Among 17 crystals that contain titanium, one with a density of states near the Fermi level of 0.54 states/eV per atom within 0.05 states/eV per atom is sought. Candidates are calculated one after the other with PBE using Quantum ESPRESSO. The mean nearest-neighbour distance of each candidate is known from earlier calculations and is listed in the following table.

\begin{tabular}{lrr}
\hline
candidate & structure & mean nearest-neighbour distance (Å) \\
\hline
TiSn & P-3m1 & 2.7730 \\
TiNbCo2 & P4/mmm & 2.5520 \\
TiWCN & P4/mmm & 2.1469 \\
TiAu & CsCl type & 2.8237 \\
Ti3NiPd2Ge3 & Amm2 & 2.5026 \\
HfTiTaN3 & Imm2 & 2.1768 \\
TiNbAlRu & F-43m & 2.7432 \\
ZrHfTi2N4 & Cmmm & 2.2059 \\
TiAl2Co & R-3m & 2.5736 \\
TiTaN & Cmmm & 2.0823 \\
TiAl2Ir & I-4m2 & 2.7614 \\
TiW2 & I4/mmm & 2.7247 \\
TiTaRu2 & P4/mmm & 2.6919 \\
Ti3Nb2C2N3 & R3m & 2.1662 \\
Ti6PdPt & P4/mmm & 2.8264 \\
TiTaNi4 & F-43m & 2.5190 \\
HfTi3MoN5 & R3m & 2.1469 \\
\hline
\end{tabular}

As earlier results for crystals that contain titanium show, those with a larger mean nearest-neighbour distance mostly have a higher density of states near the Fermi level as well, and this relationship informs the order in which candidates are examined.

The search begins with TiTaNi4, for which the calculation gives 1.34 states/eV per atom.

This value is too high, so a crystal with a smaller mean nearest-neighbour distance is considered next: TiWCN, whose mean nearest-neighbour distance is 2.1469 Å. It gives 0.47 states/eV per atom.

Linear estimation from the two latest results indicates a mean nearest-neighbour distance of about 2.1768 Å. Of those remaining, HfTiTaN3 (2.1768 Å) is the nearest, and it gives 0.37 states/eV per atom.

The value obtained for HfTiTaN3 moved in the wrong direction, indicating that the mean nearest-neighbour distance is not all that governs the result. To raise the result, a candidate with a larger mean nearest-neighbour distance is selected, namely ZrHfTi2N4 (2.2059 Å). It yields 0.43 states/eV per atom.

Since the result falls short of the target, the next candidate is chosen with a larger mean nearest-neighbour distance. This is Ti3NiPd2Ge3, with a mean nearest-neighbour distance of 2.5026 Å, and its calculation yields 0.56 states/eV per atom.

With this result, the crystal sought has been found, the target of 0.54 states/eV per atom having been met after five runs.